# Finding the biaxial strain in the (001) plane that gives PdRuSi2 (P2_1/m) a chosen mean nearest-neighbour distance

The task: find the biaxial strain in the (001) plane at which PdRuSi2 (P2_1/m) has a mean nearest-neighbour distance of 2.433 Å, within 0.001 Å. We calculate with MACE-MPA-0 in MACE. The answer has to come from a fixed set of settings, because runs are possible only at -1, 0, +1 and +2 %.

At +1 %, our first run yields 2.443 Å. So far the result is too high. We know that stretching a crystal usually moves its atoms apart. This points us to 0 %, and the run there gives 2.439 Å.

We fit a straight line to the last two runs and read off about -1.5 %. The run at -1 %, nearest to that, gives 2.433 Å. With this value inside the tolerance, the search is complete after three runs.